Target volume per atom for NaZn2 (P6/mmm): search over pressure

Using VASP 6.6.1 with PBEsol, we vary the pressure for NaZn2 (P6/mmm) until its volume per atom comes to 16.393 Å³, within 0.200 Å³. The setting can take the values 0, 4, 8 and 16 GPa, and runs at intermediate settings are not possible.

We start at 0 GPa and obtain 18.046 Å³. Setting 4 GPa is tried next and gives 16.456 Å³. The choice follows from the last result being too high, since pressure lowers the volume per atom. The result is close enough to 16.393 Å³, and no further runs are needed.